### Screening crystals of three elements for a target Debye temperature

One of 10 crystals of three elements is wanted with a Debye temperature of 243.43 K, within 20.00 K. Candidates are calculated one at a time with PET-OMAD-S, using UPET 0.3.1. Earlier calculations already provide the volume per atom of each candidate, listed in the table below.

| candidate | structure | volume per atom (Å³) |
|---|---|---|
| TiAlCu2 | Heusler | 13.2 |
| ZrTaAl2 | P4/mmm | 17.5 |
| Si5PbN8 | Pm | 11.4 |
| HfMoSi | P-62m | 16.1 |
| LiLa2Rh2 | P4/mbm | 22.2 |
| In2B3N5 | Imm2 | 8.9 |
| B4PN3 | Cm | 7.3 |
| BaIr2P2 | I4/mmm | 19.5 |
| MgScAu2 | Heusler | 18.0 |
| Be3HgTe4 | P-43m | 25.0 |

In earlier calculations on crystals of three elements, a larger volume per atom has mostly been accompanied by a lower Debye temperature, which gives the search a sensible direction.

The first candidate is TiAlCu2, and its Debye temperature comes out at 398.18 K. Being too high, the result points towards a larger volume per atom, so HfMoSi is tried next. Its volume per atom is 16.1 Å³, and it yields 389.68 K. That is too high, so the next candidate should have a larger volume per atom: ZrTaAl2, with 17.5 Å³. It gives 366.32 K. A straight line through the last two results puts the target at a volume per atom of about 24.9 Å³. Of the crystals left, Be3HgTe4 comes closest with 25.0 Å³, and it gives 235.07 K. That is within the tolerance, so this crystal is the one the search was looking for, found after four runs.